Calculations with PET-OMat-S, run in UPET, were used to find the pressure that brings the lattice parameter a of Al3Ga5As8 (Cm) to 27.2633 Å, allowing a deviation of 0.0400 Å. For this question the available runs cover 0, 2, 4 and 8 GPa only.

The opening run is made at 0 GPa and comes out at 27.5604 Å. So far the result is too high. It is known that pressure usually shortens the lattice parameters, so 2 GPa is the natural next step, and it gives 27.2877 Å. The result lies within the allowed deviation from the target, so the search ends after two runs.